Finding the share of S replaced by Se that gives ZrTaSnS6 (single layer) a target formation energy

For ZrTaSnS6 (single layer), the formation energy should come to -0.90 eV/atom, within 0.01 eV/atom. Calculations with PBE in VASP determine the share of S replaced by Se needed. Calculations are available only at the following settings: 0, 33.3, 66.7, 83.3 and 100 %.

A first calculation at 66.7 % yields -0.85 eV/atom.

The value is above the target, but the direction is not yet known, so we try 33.3 %. This gives -0.90 eV/atom. Here the result meets the tolerance, and the search ends.